Using LDA in FLEUR, we calculate the minimum direct gap of SiC (zinc blende) at several values of the biaxial strain in the (110) plane until it reaches 4.0 eV, within 0.1 eV. Before these calculations, the structures were relaxed with PBEsol, which is not the method used for the values themselves. Calculations are available only at 0, +1, +2 and +3 %, so the answer has to be chosen from among these settings.

The first run, at +2 %, gives 4.2 eV. The value is above the target, but one run alone does not show the direction, so we try 0 % next and obtain 4.5 eV.

On a straight line through the last two points, the target lies at about +3.3 %. The closest setting we can use is +3 %, and there the result is 4.0 eV. The result agrees with 4.0 eV to within the tolerance, and no further runs are needed.